The question was what biaxial strain in the (10-10) plane brings the strain normal to the plane of AlSb (wurtzite) to 1.21 %, give or take 0.10 %. I searched for the answer with PBE in CP2K 2026.2. The settings available to me are -2, -1, +1 and +2 %, and nothing in between.

I started at +2 % and got -1.12 %. The last result was too low, and since a crystal that is stretched in a plane usually gets thinner across it, -1 % was the sensible next setting. That run gave 0.61 %.

A straight line through the last two runs reaches the target at about -2.0 %. The nearest setting I could use was -2 %, and it gave 1.26 %. This is close enough to 1.21 %, and the search ended with that run.